Mean nearest-neighbour distance among crystals that contain tantalum

The question was which of 12 crystals that contain tantalum had a mean nearest-neighbour distance of 2.23 Å, within 0.02 Å. The mean nearest-neighbour distance was calculated for one candidate at a time with PET-OMAD-S in UPET 0.3.1.

For all candidates, the mean atomic mass was known beforehand:

```json
[
  {"candidate": "Ta6AlSiC4 (P-6m2)", "mean atomic mass (u)": 99.1},
  {"candidate": "Ta3Nb2VN6 (P-6)", "mean atomic mass (u)": 72.0},
  {"candidate": "TaS (WC type)", "mean atomic mass (u)": 106.5},
  {"candidate": "Ta3Al3N8 (R-3m)", "mean atomic mass (u)": 52.6},
  {"candidate": "TiTaCuRu (F-43m)", "mean atomic mass (u)": 98.4},
  {"candidate": "ZrTa3Al2C2 (P3m1)", "mean atomic mass (u)": 89.0},
  {"candidate": "TiTa4NbC6 (Cm)", "mean atomic mass (u)": 78.1},
  {"candidate": "ZrTaV4 (Pmma)", "mean atomic mass (u)": 79.3},
  {"candidate": "TaMo4 (R-3m)", "mean atomic mass (u)": 113.0},
  {"candidate": "TaN (WC type)", "mean atomic mass (u)": 97.5},
  {"candidate": "TaNbSbPS2 (Pm)", "mean atomic mass (u)": 81.8},
  {"candidate": "ScTaNb2Re2 (Imm2)", "mean atomic mass (u)": 130.7}
]
```

Earlier results for crystals that contain tantalum showed that those with a higher mean atomic mass mostly had a larger mean nearest-neighbour distance, and this guided the choice of candidates. First, Ta6AlSiC4 was taken, giving a mean nearest-neighbour distance of 2.28 Å. Too high. The search moved to a lower mean atomic mass and chose TaN, at 97.5 u, which gave 2.22 Å. This crystal matched the target of 2.23 Å, and the search was ended after two runs.